At which pressure does the Fermi velocity of ZrN (rock salt) reach 10.441 ×10⁵ m/s, within 0.020 ×10⁵ m/s? Calculations with RPBE in SIESTA 5.4.2 answer this. The calculations are limited to 0, 2.5, 5, 7.5 and 10 GPa.

At 5 GPa, the starting value is 10.309 ×10⁵ m/s. That is too low, and one run does not show which way to go, so a second run follows at 7.5 GPa. It gives 10.395 ×10⁵ m/s. From a straight line through the last two runs, the estimate is 8.8 GPa. The run at 10 GPa, nearest to it, gives 10.489 ×10⁵ m/s. Between the neighbouring settings 7.5 GPa and 10 GPa the result passes 10.441 ×10⁵ m/s, but neither lies within tolerance. The best available is 7.5 GPa, giving 10.395 ×10⁵ m/s. A linear estimate places the target at about 8.7 GPa.